The question is at which pressure the band gap of GaBPN (P3m1) reaches 0.58 eV, within 0.01 eV. I answered it with PBEsol calculations in GPAW 26.7.0. Only 0, 5, 10 and 15 GPa are available as settings for the runs, so intermediate values can't be checked directly.

First run: 0 GPa, giving 0.39 eV. Since the first run used an extreme setting and its value was too low, the search can only move one way from there. The next run, with 5 GPa, gave 0.49 eV. Drawing a straight line through the last two results puts the target at roughly 9.5 GPa. The closest available setting, 10 GPa, gives 0.58 eV. That sits within the tolerance of the target, so no further runs are needed. Total: three runs.